Searching crystals of three elements for a target transverse speed of sound

Search over 10 crystals of three elements. Target transverse speed of sound: 4.06 km/s within 0.09 km/s. Each candidate is a separate MACE-MPA-0 calculation in MACE 0.3.16.

Candidates and their known mean atomic mass:

| candidate | mean atomic mass (u) |
|---|---|
| Co2RhRu (P2/m) | 80.46 |
| Mn2TeS (P-6m2) | 67.38 |
| Ag3Ru3Mo2 (Amm2) | 102.34 |
| Si14GeC (Pm) | 29.86 |
| MgHgTe2 (P6_3mc) | 120.02 |
| Zr3Ta5N8 (Amm2) | 80.65 |
| Ga4SbAs3 (P-43m) | 78.18 |
| CaRu2O6 (P-31m) | 37.58 |
| GaRu3Ge2 (P6/mmm) | 86.37 |
| CrGaO3 (R3c) | 33.94 |

Guide for this search: among crystals of three elements, those with a higher mean atomic mass mostly have a lower transverse speed of sound. This comes from earlier results. Starting candidate: CaRu2O6, with 2.52 km/s. That is too low. Next comes a crystal with a lower mean atomic mass: Si14GeC, at 29.86 u. It gives 4.18 km/s. Drawing a straight line through the last two results gives a mean atomic mass of about 30.42 u. CrGaO3, at 33.94 u, is the nearest candidate left. Its result is 3.94 km/s. Search closed with no hit. Lower bound on mean atomic mass: 29.86 u. Upper bound: 33.94 u. Both come from the results so far and the rule behind the search. The untried candidates all lie outside these bounds. Nearest result: CrGaO3, 3.94 km/s.